## Target density for Zr3HfN4 (I4/mmm): a search over share of N replaced by C

I search for the share of N replaced by C that brings the density of Zr3HfN4 (I4/mmm) to 8.10 g/cm³ ± 0.03 g/cm³, calculating with PBE in VASP 6.6.1. I can run calculations only at the following settings: 0, 37.5, 50, 75 and 100 %.

At 37.5 %, the result is 8.47 g/cm³. That is too high, and one run does not show which way to go, so I try 75 %. It gives 8.20 g/cm³. Drawing a straight line through the last two results puts the target near 89 %. At 100 %, the nearest setting, I obtain 8.03 g/cm³. I found no setting that works. The target of 8.10 g/cm³ lies between the results for 75 % and 100 %, which are neighbours in the list, yet both miss the tolerance. Closest: 100 %, with 8.03 g/cm³. Linear interpolation puts the target near 90 %.

All runs from this brief appear below in the order in which they were made.

| share replaced (%) | density (g/cm³) |
|---|---|
| 37.5 | 8.47 |
| 75 | 8.20 |
| 100 | 8.03 |